Here's a search for the biaxial strain in its plane at which Sb2Te3 (single layer) has an electron affinity of 4.38 eV (tolerance 0.05 eV). All runs are r2SCAN, done in VASP. The atomic positions and cells were relaxed with PBEsol first, and the calculations here were run on those structures. We can only run at -3, -1.5, 0, +1.5 and +3 %, which means the closest match among those is the best we can report.

First run: 0 %, giving 4.09 eV. That falls short of the target. To find the direction, the second run is at -1.5 %, giving 3.81 eV.

A straight-line fit to the last two runs points to about +1.6 %. The nearest setting is +1.5 %, with a result of 4.36 eV. This one is inside the tolerance, which ends the search.